From a set of 13 crystals of space group R-3m that contain bismuth, a crystal with a density of 7.93 g/cm³, within 0.10 g/cm³, is to be found. For this, PET-OMat-S calculations in UPET are carried out on one candidate after another.

The candidates are listed below together with their mean atomic mass, which is known in advance.

```
candidate  mean atomic mass (u)
Bi                          209
AgBiTe2                     143
AlInBi2                     140
TlBiSe2                     143
Zn6GaBi                      84
TlBiTe2                     167
Sc2BiP                       82
Fe3Bi3S8                     75
Bi4Te3                      174
LaGe2BiO6                    59
ZrCdBi2                     155
TlBiS2                      119
CuBiF4                       58
```

For crystals of space group R-3m that contain bismuth, the density is mostly higher where the mean atomic mass is higher, according to earlier results. This relation informs the selection.

The search starts with Zn6GaBi, for which the calculation gives 7.37 g/cm³. Because the result lies below the target, the choice falls on a crystal with a higher mean atomic mass, namely TlBiS2 (119 u). The calculated value is 7.15 g/cm³. The value for TlBiS2 lies further from the target than before, although the rule of thumb suggested otherwise. Factors other than the mean atomic mass therefore play a role. The search is continued. Because the result lies below the target, the choice falls on a crystal with a higher mean atomic mass, namely AgBiTe2 (143 u). The calculated value is 7.94 g/cm³. The result matches the target of 7.93 g/cm³ within the tolerance, so this crystal is the one sought, found after three runs.